**Matching a target minimum direct gap within sheets that contain tungsten**

The task is to find, among 9 sheets that contain tungsten, one with a minimum direct gap of 0.85 eV ± 0.03 eV. The candidates are calculated one after another with rev-vdW-DF2 in VASP 6.6.1. Values of mean nearest-neighbour distance, known from earlier calculations, are as follows for each candidate.

```
candidate                        form  mean nearest-neighbour distance (Å)
WMoO6                    single layer                                 1.79
WMo2Se6                      2 layers                                 2.54
W4Se7S                       2 layers                                 2.50
WMoTe3Se                     3 layers                                 2.64
W2SeS3                       4 layers                                 2.43
WTeSe            parallel, Te over Se                                 2.61
W2MoSe2S4                    2 layers                                 2.44
WSe2       parallel, Se over a hollow                                 2.54
W2Se3S                       2 layers                                 2.48
```

For sheets that contain tungsten, earlier results suggest that a larger mean nearest-neighbour distance usually comes with a smaller minimum direct gap, so the choice follows that trend.

1. For W2SeS3, chosen first, the result is 1.47 eV.
2. The value is too high. Moving to a larger mean nearest-neighbour distance, we calculate WMoTe3Se, whose mean nearest-neighbour distance is 2.64 Å, and obtain 0.68 eV.
3. Joining the last two results by a straight line gives a mean nearest-neighbour distance of about 2.59 Å for the target. Among those left, WTeSe is closest, at 2.61 Å, and it gives 0.84 eV.

Its result lies within the tolerance, so this is the crystal that was looked for.